The aim of this series of runs is to find the share of Se replaced by O at which the Debye temperature of ZnSe (zinc blende) reaches 271.56 K, within 5.00 K. Each run is a PBEsol calculation in VASP. Calculations in this data set can be run only at 0, 25, 50, 75 and 100 %, and no intermediate settings are available.

Starting at 100 %, the value obtained is 384.37 K. The search began at one end of the settings, where the result turned out too high. Only one direction was left open after that, and the following run, at 50 %, gave 301.56 K. A straight line through the last two runs reaches the target at about 32 %. The nearest available setting is 25 %, and the run there gives 285.01 K. From a straight line through the previous two points, the target should lie at about 5 %. The run at 0 %, the closest setting available, returns 272.55 K. This meets the target of 271.56 K within the tolerance, and the search stopped after four runs in total.